Screening films with (111) faces for a crystal with a given surface energy

Which of 13 films with (111) faces has a surface energy of 0.92 J/m², within 0.09 J/m²? We answer this by calculating candidates one by one with PBEsol in Quantum ESPRESSO 7.5.

The table below lists the mean nearest-neighbour distance of each candidate, taken from earlier calculations.

```
candidate      crystal structure    film  mean nearest-neighbour distance (Å)
Al(111)                      fcc  20.9 Å                                 2.84
CoSi2(111)              fluorite  12.3 Å                                 2.28
TaCo3(111)            Cu3Au type   4.1 Å                                 2.42
AgPt3(111)            Cu3Au type   4.5 Å                                 2.72
Cu3Pd(111)            Cu3Au type   4.2 Å                                 2.54
Nb(111)                      bcc   7.6 Å                                 2.67
NiW3(111)             Cu3Au type   6.7 Å                                 2.67
Rb2SbBr6(111)              Fm-3m   6.1 Å                                 2.87
LaIn3(111)            Cu3Au type  10.8 Å                                 3.23
Mo(111)                      bcc   4.5 Å                                 2.45
Pd(111)                      fcc   6.7 Å                                 2.74
La3Mg(111)            Cu3Au type   5.8 Å                                 3.33
Zr3Al(111)            Cu3Au type   7.5 Å                                 2.98
```

Earlier results for films with (111) faces show that those with a larger mean nearest-neighbour distance mostly have a lower surface energy. This guides the choice of the next candidate.

For Pd(111), the first candidate, the result is 1.74 J/m².

The value lies above the target, so the next candidate should have a larger mean nearest-neighbour distance. We choose Zr3Al(111) (2.98 Å) and obtain 1.92 J/m².

Contrary to the rule of thumb, Zr3Al(111) takes us further from the target. The mean nearest-neighbour distance alone does not decide the outcome. Since the result is too high, we move to La3Mg(111), whose mean nearest-neighbour distance of 3.33 Å is larger. Its result is 0.82 J/m².

Joining the two most recent results by a straight line, the target should lie at a mean nearest-neighbour distance of roughly 3.30 Å. We therefore try LaIn3(111) (3.23 Å) and obtain 0.84 J/m².

This is the crystal we wanted, and the search ended after four runs.